For NaLi2Sb (Heusler), which pressure brings the density to 3.342 g/cm³? We accept a result within 0.030 g/cm³. Calculations are done with PBEsol, using CP2K 2026.2. Runs are possible only at 0, 2.5, 5 and 7.5 GPa.

The first run is at 2.5 GPa. It gives 3.574 g/cm³. The value so far is too high. Since pressure raises the density, the next setting is 0 GPa. It gives 3.323 g/cm³. This is within the tolerance. The search ends after two runs. For exactly 3.342 g/cm³, interpolation gives a setting of about 0.19 GPa.